The question is which of 11 crystals that contain hafnium has a maximum zone-centre phonon frequency without LO shift of 756.56 cm⁻¹, to within 20.00 cm⁻¹. We answer it with SevenNet-0+D3(BJ) calculations in SevenNet, one candidate at a time. We list the known mean atomic mass of all candidates below.

```
candidate,structure,mean atomic mass (u)
HfSn3SeS7,P3m1,70
HfSn3SeS7,Pm,70
Ba3Zr2HfO9,P4/mmm,61
HfPtSe2S2,Pm,99
HfSe2,CdI2 type,112
HfSi6C7,R3m,31
HfTiN2Cl2,Pmm2,54
NaHf2BiO6,P4/mmm,68
HfGeO4,Pc,53
Zr3HfSe6S2,Pm,83
ZrHfO4,P-4m2,56
```

For crystals that contain hafnium, earlier results link a higher mean atomic mass to a lower maximum zone-centre phonon frequency without LO shift in most cases, which directs the search.

1. For HfSn3SeS7 (P3m1), the first candidate, we obtain a maximum zone-centre phonon frequency without LO shift of 332.21 cm⁻¹.
2. This is too low, so we turn to a crystal with a lower mean atomic mass: HfSi6C7, with 31 u, gives 871.16 cm⁻¹.
3. Since the result is too high, the next candidate has a higher mean atomic mass. For HfGeO4 (53 u), we obtain 762.62 cm⁻¹.

With this result, the search finds the crystal that matches the target of 756.56 cm⁻¹.